## Among crystals of four elements: finding a crystal with a given Young's modulus

The question was which of 10 crystals of four elements had a Young's modulus of 55.6 GPa, within 10.0 GPa. We calculated the Young's modulus one candidate at a time, with MACE-MPA-0 in MACE. The volume per atom of every candidate was already known from earlier calculations. Here they are.

```
candidate    structure  volume per atom (Å³)
TaNbMo2P4         Pmm2                  14.8
CoNi2PtRu4      P4/mmm                  13.1
AlGaFe2Co4      P4/mmm                  11.8
TiTaNb2Co8         R3m                  12.7
ZrHfCoP             Pm                  16.3
CsYHgS3           Cmcm                  30.1
In2Ni2SnSb       P-4m2                  20.6
Co6Ni2Si3Ge         Pm                  10.9
ZrHfTa2O8         Pmmm                  12.5
MgInAu2Sn        P-6m2                  23.4
```

Earlier results for crystals of four elements showed a pattern. Those with a larger volume per atom mostly had a lower Young's modulus. This guided the choice.

A first calculation on CoNi2PtRu4 gave a Young's modulus of 332.1 GPa.

Too high. The next candidate needed a larger volume per atom. CsYHgS3 had 30.1 Å³ and gave 40.3 GPa.

Too low. The next candidate needed a smaller volume per atom. MgInAu2Sn had 23.4 Å³ and gave 44.5 GPa.

This was too low. We picked In2Ni2SnSb, with a smaller volume per atom of 20.6 Å³. The result was 80.2 GPa.

The search ended without a match. The results so far and the search rule put the wanted volume per atom between 20.6 Å³ and 23.4 Å³. No untried candidate lay in that range. The closest result was that of MgInAu2Sn, at 44.5 GPa.